Finding the strain along [0001] under uniaxial stress at which TaVN2 (P3m1) reaches a target mean nearest-neighbour distance

To find the strain along [0001] under uniaxial stress that gives TaVN2 (P3m1) a mean nearest-neighbour distance of 2.005 Å (within 0.001 Å), I ran a series of r2SCAN calculations in VASP. Of all the settings one might want, only -3, -2, -1 and 0 % can actually be computed.

The first calculation is at 0 % and yields 2.013 Å.

Here it helps to recall that stretching a crystal usually moves its atoms apart. The value is currently too high, so the next run uses −2 % and gives 2.005 Å. That is within tolerance of the target, so the search stops here.